### Exercise: finding a wanted effective electron mass among crystals that contain aluminium

There are 10 candidates, all of them crystals that contain aluminium. We want one with an effective electron mass of 0.13 mₑ, accurate to 0.02 mₑ. The calculations use LDA, run in CP2K. The crystal structures were relaxed beforehand with PBE+D3(BJ). For each candidate, the minimum direct gap is known from earlier work. We list them here.

<table>
<tr><th>candidate</th><th>structure</th><th>minimum direct gap (eV)</th></tr>
<tr><td>Al3Ga5Se6S2</td><td>P3m1</td><td>0.8</td></tr>
<tr><td>AlB7N8</td><td>Cm</td><td>2.0</td></tr>
<tr><td>AlBN2</td><td>R3</td><td>2.0</td></tr>
<tr><td>Al4TeSe2S</td><td>P3m1</td><td>1.1</td></tr>
<tr><td>Al8Se5S3</td><td>P3m1</td><td>2.1</td></tr>
<tr><td>AlB5P6</td><td>Amm2</td><td>0.8</td></tr>
<tr><td>AlB5As6</td><td>Amm2</td><td>0.7</td></tr>
<tr><td>AlB7N8</td><td>Pmm2</td><td>2.7</td></tr>
<tr><td>Al3GaB4N8</td><td>Pmm2</td><td>2.4</td></tr>
<tr><td>Al3InB4N8</td><td>Pmm2</td><td>0.5</td></tr>
</table>

Among crystals that contain aluminium, a larger minimum direct gap mostly goes with a larger effective electron mass. This is known from earlier results. It helps us choose the next candidate. Step 1: calculate Al3GaB4N8. The result is 0.73 mₑ. The result exceeds the target. The next candidate should have a smaller minimum direct gap. We take AlB5As6, whose minimum direct gap is 0.7 eV, and obtain 0.14 mₑ. That is close enough to 0.13 mₑ. This crystal is our answer.